Which biaxial strain in the (100) plane gives YSc2AlN4 (C2) a density of 4.658 g/cm³? The tolerance is 0.010 g/cm³. Runs with PET-MAD-S 1.6 in UPET 0.3.1 settle this. Only the settings -1.5, -0.75, 0, +0.75 and +1.5 % are available for runs.

The search starts at -1.5 %. The value there is 4.837 g/cm³.

It is known that stretching a crystal usually lowers its density. The value reached so far is too high. The next run therefore uses -0.75 %. Its result is 4.779 g/cm³.

A linear estimate from the last two runs puts the target near +0.81 %. The run is made at +0.75 %, the closest setting. The result is 4.665 g/cm³.

This lies within the tolerance, and the search ends.